The question for this part of the work was at what strain along [001] under uniaxial stress the minimum direct gap of LaGaO3 (Imma) comes to 5.07 eV, within 0.01 eV. We answered it with HSE06 calculations in VASP 6.6.1. All calculations start from structures that had previously been relaxed with PBE. The set of settings we were able to run comprises -1.5, -0.75, 0, +0.75 and +1.5 % and nothing else.

The first run, at +0.75 %, gave 4.97 eV.

Since the value was below the target and one run alone gave no indication of direction, we tried +1.5 % next and obtained 4.90 eV.

A straight line through the last two runs reaches the target at about −0.32 %. The nearest available setting is 0 %, and the run there gave 5.02 eV.

Following a straight line through the previous two results, we expected to meet the target at about −0.63 %. The closest available setting, −0.75 %, gave 5.08 eV.

This lies within the tolerance, so the search ended here after four runs.

The following table gathers the runs covered so far and keeps them in the order in which they were done.

```
strain (%)	minimum direct gap (eV)
0.75	4.97
1.5	4.90
0	5.02
-0.75	5.08
```